Find, with PET-MAD-S 1.6 in UPET, the strain along [010] under uniaxial stress that gives HfTiIr2Si4 (Pm) a volume per atom of 14.73 Å³ within 0.01 Å³. Runs can be made at -3, -2, -1 and 0 % only.

A first run at 0 % yields 14.88 Å³. The current value is too high. As stretching a crystal usually gives it more volume, -2 % is the setting to try next. It gives 14.73 Å³. The answer is -2 %, where the value is 14.73 Å³, found in two runs.